Change in volume per atom of Mg2Zn5O7 (R3m) as a function of pressure

The question is: what pressure brings the change in volume per atom of Mg2Zn5O7 (R3m) to -8.9 %, to within 0.3 %? The calculations use PET-OMAD-S+D3(BJ) in UPET 0.3.1. Only the following settings can be used in a run: 4, 8, 12 and 16 GPa.

Run 1 is at 12 GPa and gives -7.0 %. The value is above the target. With only one run we cannot tell which way to move, so we try 4 GPa. The result is -2.6 %. A linear estimate from the last two runs puts the target near 15.5 GPa. We use the closest available setting, 16 GPa. It gives -8.8 %. This is within the tolerance, so the search ends.